## Identifying, among crystals of space group Fm-3m, a crystal of given density of states near the Fermi level

Among 12 crystals of space group Fm-3m, one with a density of states near the Fermi level of 0.447 states/eV per atom to within 0.060 states/eV per atom is sought. Candidates are calculated one after another, using AM05 in SIESTA. The calculations used structures previously relaxed with PBEsol. The candidates and their known mean atomic mass are listed below.

```
candidate  mean atomic mass (u)
Sr2MnBiO6                 53.52
CoNi7                     58.72
Ni7Au                     75.98
Ni7Pd                     64.66
MnFePd6                   93.66
Ba6In2NF                 108.66
Sr2TiBiO6                 52.81
MnFeNi6                   57.87
MnFePt6                  160.16
Sr2HgOsO6                 66.21
Sr2CdOsO6                 57.39
Ni7Cu                     59.30
```

Within crystals of space group Fm-3m, earlier results associate a higher mean atomic mass mostly with a higher density of states near the Fermi level, which guides the choice.

The search begins with Sr2MnBiO6, which gives 0.144 states/eV per atom.

The result is too low. The next candidate therefore has a higher mean atomic mass: Sr2HgOsO6, at 66.21 u, which gives 0.440 states/eV per atom.

This meets the target within the tolerance, and the crystal sought is thus identified.